Calculations with SevenNet-l3i5 in SevenNet 0.13.0 are used to determine the biaxial strain in the (001) plane at which Zr3Hf2Ti3N8 (P2/m) attains a density of 8.2 g/cm³, to within 0.1 g/cm³. Only the settings -4.5, -3, -1.5 and 0 % are open to calculation, which means that the value in question has to be located within this fixed set.

Starting at −1.5 %, one obtains 8.4 g/cm³.

It is known that stretching a crystal usually lowers its density. With the current value too high, this fixes the side on which the search must continue, and the run with 0 % returned 8.2 g/cm³.

This meets the target 8.2 g/cm³ within the tolerance, which concludes the search after two runs.